Which of these 13 crystals that contain nitrogen has a density of 5.3 g/cm³, within 0.2 g/cm³? The density is calculated with PET-MAD-S 1.6 in UPET 0.3.1, one candidate at a time. To guide the choice, the mean atomic mass is known for all candidates:

```
candidate	structure	mean atomic mass (u)
AlGa2P2N	Cm	40.40
HfTi2V2N5	Immm	44.61
TiAlCN	P3m1	25.22
Zn3SbN	Pm-3m	66.38
Al4B2As5N	P3m1	43.18
HfSiCN	Cm	58.15
ScHfN2	P4/mmm	62.87
Hf2MoN3	P-3m1	82.49
AlB3N4	Pm	14.43
Li2CuN	P3m1	22.86
ScAlGaN3	C2/c	30.61
AlB2N3	I-4m2	15.10
Zn4Si2GeSnN8	P1	38.82
```

In earlier results for crystals that contain nitrogen, the ones with a higher mean atomic mass mostly had a higher density as well. This serves as a guide for the search.

The search starts with HfTi2V2N5, which gives 7.7 g/cm³.

To bring the value down, a crystal with a lower mean atomic mass is needed. TiAlCN, with a mean atomic mass of 25.22 u, gives 3.8 g/cm³.

Drawing a straight line through the two latest results, the target should lie near a mean atomic mass of 32.68 u. The closest remaining candidate is ScAlGaN3 (30.61 u), which yields 5.3 g/cm³.

This crystal is within the tolerance, and the search is complete.